Biaxial strain in the (001) plane and the effective hole mass of Y3Si6N11 (P4bm)

The target was an effective hole mass of 1.57 mₑ, within 0.03 mₑ, for Y3Si6N11 (P4bm), to be reached by choosing the biaxial strain in the (001) plane. The calculations were done with PBEsol in VASP 6.6.1. The calculations could be set up only at the following settings: -1.5, 0, +1.5 and +3 %.

The starting point was −1.5 %, where the value came out as 1.44 mₑ. Because the first run had already used an extreme setting and its value was too low, the search could only move in one direction. The next run used +1.5 %, which gave 1.71 mₑ.

A linear estimate from the last two runs put the target at about −0.1 %, so the next run was at 0 %, the closest setting available. It gave 1.55 mₑ. That value was close enough to 1.57 mₑ, and the search stopped there, having taken three runs.